The lattice parameter a of Ca2PI (R-3m) versus the pressure, and where it meets the target

Using optB88-vdW in CP2K 2026.2, I searched for the pressure at which Ca2PI (R-3m) has a lattice parameter a of 4.11 Å, within 0.01 Å. Keep in mind that calculations could only be done for 0, 2, 4 and 8 GPa.

Starting at 0 GPa, the result is 4.30 Å. Given that pressure usually shortens the lattice parameters and that the result is too high, 2 GPa is next. That run returned 4.24 Å. The last two results, joined by a straight line, hit the target at roughly 6.3 GPa. So next is 8 GPa, giving 4.11 Å. That is within tolerance of the target, so the search stops here.